The task: find, among 9 crystals of space group P-6m2 that contain selenium, a crystal whose transverse speed of sound equals 2.330 km/s to within 0.070 km/s. PET-OMat-S calculations in UPET handle one candidate at a time. Each candidate comes with a known mean atomic mass, listed below.

```
candidate  mean atomic mass (u)
Ti3SeS2                    47.8
Mg2TeSe                    63.8
Co2SeS                     57.2
Li6SeC                     16.6
Ni2SeS                     57.1
Sr3Te2Se                   99.5
Ca3Te2Se                   75.7
Ca3SeS2                    43.9
V2SeS                      53.2
```

For crystals of space group P-6m2 that contain selenium, earlier results link a higher mean atomic mass mostly to a lower transverse speed of sound. We pick candidates with this in mind.

We start with V2SeS, which gives 3.749 km/s. That is too high, so we take a crystal with a higher mean atomic mass: Sr3Te2Se, with 99.5 u. It gives 2.054 km/s. We need a lower mean atomic mass and take Ca3Te2Se, with 75.7 u. It returns 2.342 km/s. This meets the target 2.330 km/s, so this crystal is the one we look for. The search ends after three runs.